The task is to find the pressure at which CdFe4PbB4 (Cmmm) has a lattice parameter a of 2.962 Å. A result within 0.003 Å counts. We use PBE in VASP 6.6.1. Runs are possible at 0, 4, 8 and 16 GPa, and at no other setting.

We start at 16 GPa. The result is 2.907 Å.

So far the value is too low. Since pressure usually shortens the lattice parameters, the search moves to 8 GPa. That run gives 2.934 Å.

A linear estimate gives about -0.3 GPa. We pick 0 GPa, the closest available setting. The run gives 2.961 Å.

That is within the tolerance, so the search ends.